Band gap of ZrSn3Se8 (P-3m1) as a function of biaxial strain in the (0001) plane

The aim is to find the biaxial strain in the (0001) plane at which ZrSn3Se8 (P-3m1) has a band gap of 0.17 eV within 0.01 eV, using rVV10 calculations in VASP. Runs are available only at -1.5, -0.75, 0, +0.75 and +1.5 %.

At 0 %, the starting point, the result is 0.23 eV.

Too high, but one run gives no direction. A second run at +1.5 % yields 0.17 eV.

This is within the tolerance, and the search ends.